The uniaxial strain along x at which the shortest interatomic distance of AlN (wurtzite) attains 1.886 Å, within 0.001 Å, was located by means of PBEsol calculations in the unnamed plane-wave code. Runs are available at -3, -2.4, -1.8, -1.2, -0.6 and 0 % and at no other settings.

An initial calculation at 0 % returned 1.891 Å.

The current result was too high, and given that stretching a crystal usually moves its atoms apart, the appropriate next setting was −1.2 %. This run returned 1.882 Å.

From a linear estimate through the last two runs, the target should be reached at roughly −0.67 %. At −0.6 %, the closest accessible setting, the value was 1.887 Å.

The result is within the tolerance, and no further runs were needed. In total the search took three runs.